Using PET-OMAD-S in UPET, we calculate the maximum zone-centre phonon frequency without LO shift of 13 crystals of space group I-42d that contain sulfur one at a time until we find one that reaches 300.9 cm⁻¹ within 5.0 cm⁻¹.

The mean atomic mass of each candidate is known beforehand and is listed below.

| candidate | mean atomic mass (u) |
|---|---|
| NaGaS2 | 39.2 |
| CuInS2 | 60.6 |
| NaAlS2 | 28.5 |
| InAgS2 | 71.7 |
| AlAuS2 | 72.0 |
| AlAgS2 | 49.7 |
| GaCuS2 | 49.3 |
| CdBi2S4 | 94.1 |
| CuBS2 | 34.6 |
| KInS2 | 54.5 |
| AlCuS2 | 38.7 |
| LiGaS2 | 35.2 |
| CsInS2 | 78.0 |

Within crystals of space group I-42d that contain sulfur, earlier results show that a lower maximum zone-centre phonon frequency without LO shift is mostly found together with a higher mean atomic mass, and we let this guide the choice.

Our first choice is CuInS2, for which we obtain 313.4 cm⁻¹. As the last result is too high, we pick InAgS2, whose mean atomic mass of 71.7 u is higher, and find 311.4 cm⁻¹. This is too high, so a crystal with a higher mean atomic mass is chosen next: AlAuS2, with a mean atomic mass of 72.0 u. It gives 433.6 cm⁻¹. The rule of thumb fails for AlAuS2, whose result lies further from the target, and this reminds us that the mean atomic mass is not the only influence. We carry on with the search. Since the result is too high, CdBi2S4 comes next. Its mean atomic mass of 94.1 u is higher. The calculation gives 299.3 cm⁻¹. The result lies close enough to the target of 300.9 cm⁻¹, and this crystal is therefore the one sought.